# Candidates among crystals of space group R3m with a prescribed Fermi velocity

Sought: a crystal among 15 crystals of space group R3m whose Fermi velocity is 7.737 ×10⁵ m/s, within 0.100 ×10⁵ m/s. The Fermi velocity is obtained with PBEsol in GPAW, for one candidate at a time. Below, the mean atomic mass, already known for every candidate, is listed.

| candidate | mean atomic mass (u) |
|---|---|
| CdGeP2 | 61.7 |
| HfCrNO | 65.1 |
| CdRuAs2 | 90.8 |
| ZrMoSiC | 56.8 |
| CuSbS2 | 62.4 |
| WMoN | 97.9 |
| KTiSe2 | 61.2 |
| AuBiTeSe | 153.1 |
| TlAgSe2 | 117.5 |
| CuSbSe2 | 85.8 |
| TiMoSiC | 46.0 |
| TiNbC | 50.9 |
| CdSiSbP | 73.3 |
| Au2AsCl | 126.1 |
| CuSbTe2 | 110.1 |

In the earlier results for crystals of space group R3m, the Fermi velocity was mostly higher for crystals whose mean atomic mass is higher. This trend guided the order in which candidates were examined. TiNbC is calculated first. A Fermi velocity of 3.321 ×10⁵ m/s is obtained. With the result too low, AuBiTeSe is taken next, as its mean atomic mass of 153.1 u is higher. It gives 7.741 ×10⁵ m/s. The target 7.737 ×10⁵ m/s is thereby met, so this crystal was taken as the one looked for.